**Finding the pressure that gives Ba3Ti2SnO9 (P4/mmm) the wanted minimum direct gap**

The task was to determine the pressure that brings the minimum direct gap of Ba3Ti2SnO9 (P4/mmm) to 2.004 eV within 0.007 eV. I used PBE in GPAW for this. Please keep in mind that the runs are restricted to 0, 4, 8 and 16 GPa.

A first run at 16 GPa gave a value of 2.097 eV. With the extreme setting of the first run giving too high a result, every remaining candidate lay on a single side of it. Of these, 4 GPa was tried next, and the calculation returned 2.019 eV.

On a straight line through the two latest runs, the target falls at about 1.7 GPa. The run at 0 GPa, the closest available, gave 1.984 eV. The target of 2.004 eV falls between the results for the neighbouring settings 0 GPa and 4 GPa. Since neither result is within the tolerance, no setting qualifies. The best available is 4 GPa, with 2.019 eV, and a linear estimate between the two results gives about 2.3 GPa.